**A wanted mean nearest-neighbour distance for AlGaSbAs (R3m), reached by changing the strain along [0001] under uniaxial stress**

This search looks for the strain along [0001] under uniaxial stress that gives AlGaSbAs (R3m) a mean nearest-neighbour distance of 2.5206 Å, within 0.0010 Å. All runs use PBEsol in GPAW. Calculations can be done for -2, -1, 0, +1 and +2 % and for no other settings.

First setting +2 %. The value comes out as 2.5285 Å. The result is too high. From physics, stretching a crystal usually moves its atoms apart. That points to 0 % as the next setting. 0 % gives 2.5144 Å. A straight line through the last two runs reaches the target at about +0.9 %. The nearest available setting is +1 %. It gives 2.5212 Å. The target was 2.5206 Å. This result is within the tolerance. No further runs are needed.